### The pressure at which ScInSi2O7 (C2) reaches a chosen volume per atom

Problem: find the pressure for which the volume per atom of ScInSi2O7 (C2) is 11.655 Å³, within 0.040 Å³. Method: calculations with PBEsol, carried out in CP2K 2026.2. We are restricted to runs at 0, 3, 6 and 12 GPa.

At 0 GPa, the first calculation gives 11.883 Å³.

It is known that pressure lowers the volume per atom. Since the value so far is too high, this points the search toward 6 GPa, and that setting gives 11.461 Å³.

A linear estimate based on the last two runs gives about 3.2 GPa. Running at the nearest setting, 3 GPa, yields 11.667 Å³.

That result is close enough to 11.655 Å³, and the search stops after three runs.